The task is to find, among 12 point defects in crystals that contain selenium, a crystal with a change in volume per atom of 1.549 % within 0.100 %. We calculate one candidate after another with MACE-MPA-0+D3(BJ), using MACE 0.3.16. From earlier calculations, I already know the distance to the site's neighbours of every candidate:

\begin{tabular}{lrrr}
\hline
candidate & crystal structure & defect & mean distance to neighbours (Å) \\
\hline
InSe & R3m & B-doped, cell of 28 atoms & 2.213 \\
SnSeS & P3m1 & Te-doped, cell of 36 atoms & 2.866 \\
Zn5HgSe3S3 & P3m1 & 6.67\% Al & 2.408 \\
MgZnSeS & P3m1 & Sb-doped, cell of 36 atoms & 2.610 \\
W3MoSe5S3 & P3m1 & Sb-doped, cell of 36 atoms & 2.756 \\
W4SeS7 & P3m1 & Sb-doped, cell of 48 atoms & 2.760 \\
WMo3Te2Se6 & P3m1 & I-doped, cell of 36 atoms & 2.758 \\
Mo2Se3S & P-3m1 & Sn-doped, cell of 36 atoms & 2.593 \\
Bi2SeO2 & I4/mmm & Sb-doped, cell of 25 atoms & 3.564 \\
In8Te3Se3S2 & P3m1 & 4.17\% Si & 2.437 \\
Cd3SeS2 & Imm2 & Te-doped, cell of 30 atoms & 2.782 \\
Zn8SeS7 & P3m1 & 4.76\% Cl & 2.561 \\
\hline
\end{tabular}

Earlier results for point defects in crystals that contain selenium show that those with a larger distance to the site's neighbours mostly have a larger change in volume per atom. I use this to guide the choice.

For the first candidate, Zn8SeS7 with 4.76% Cl, we obtain 0.406 %. With the result below the target, we turn to a larger distance to the site's neighbours. The candidate Te-doped SnSeS has a distance to the site's neighbours of 2.866 Å and gives 1.643 %. The result falls within the tolerance, so this is the crystal the search is after.